We looked for the biaxial strain in the (0001) plane at which Al2O3 (R-3c) has a minimum optical phonon frequency of 267.64 cm⁻¹, to within 2.00 cm⁻¹, using PBE in VASP 6.6.1. Runs were only possible at -3, -1.5, 0, +1.5 and +3 %.

A first run was made at 0 % and gave 286.71 cm⁻¹. Too high. With only one point the direction was unclear, so we ran a second calculation at +3 %, which gave 268.22 cm⁻¹. This was within the tolerance, so the search ended after two runs.